The goal is to find the pressure at which the density for In3BrO4 (P4/mmm) comes to 6.721 g/cm³, within 0.060 g/cm³. I ran SevenNet-l3i5 calculations in SevenNet at several settings. For reference, the setup only allows runs at 0, 4, 8 and 16 GPa.

At 16 GPa, the first calculation comes out at 7.429 g/cm³.

The value so far is too high. Since pressure raises the density, the next setting to try is 4 GPa, which gave 6.600 g/cm³.

With the target bracketed by 4 GPa and 16 GPa, the next setting is 8 GPa, between them. That gives 6.919 g/cm³.

So the search ends without a match. The results for 4 GPa and 8 GPa bracket 6.721 g/cm³, but both are outside the tolerance. The nearest is 4 GPa at 6.600 g/cm³, and a linear interpolation suggests the target would be reached at about 5.5 GPa.